## Finding the biaxial strain in the (10-10) plane that gives Mg2AsBr (R-3m) a chosen volume per atom

Using PBE in VASP, I searched for the biaxial strain in the (10-10) plane at which Mg2AsBr (R-3m) has a volume per atom of 23.224 Å³, within 0.020 Å³. I can only run the calculation at the following settings: -1, -0.5, 0, +0.5 and +1 %.

My first run was at 0 %, and the result is 23.335 Å³. So far the value is too high. Since stretching a crystal usually gives it more volume, I moved to -1 %, which gives 23.097 Å³. Taking the last two runs and joining them by a straight line gives about -0.47 % for the target. Running -0.5 %, the closest available, gives 23.224 Å³. This is within the tolerance, so I ended the search here.